### Which of the crystals that contain scandium has the wanted band gap

We search 11 crystals that contain scandium for one whose band gap equals 0.63 eV within 0.10 eV. Each candidate in turn gets a calculation with PBEsol in VASP 6.6.1.

Earlier calculations give the mean nearest-neighbour distance of each candidate, as the following table lists.

```
candidate	structure	mean nearest-neighbour distance (Å)
YScGaAu	P-42m	2.972
NaScTe2	I4/mcm	2.969
Sc2Ga2InN5	Imm2	2.155
Sc2GaBiO6	Cm	2.039
Sc2HfSiO7	Cm	1.822
Sc2InAs2P	P-6m2	2.561
Ca2Sc2As2C	P-6m2	2.569
BaSc2ZrO6	P4/mmm	2.135
MgScGaO4	Imma	2.007
ScInAg2S4	I-4	2.463
NaScTi2O6	P4/mmm	2.046
```

Earlier results for crystals that contain scandium guide the search. In these crystals, the band gap is mostly smaller when the mean nearest-neighbour distance is larger. For YScGaAu, the first candidate, the calculated band gap is 0.00 eV. The value falls short, so the search moves to a smaller mean nearest-neighbour distance. NaScTe2, at 2.969 Å, returns 0.66 eV. The crystal thus fulfils the condition, and the search ends after two runs.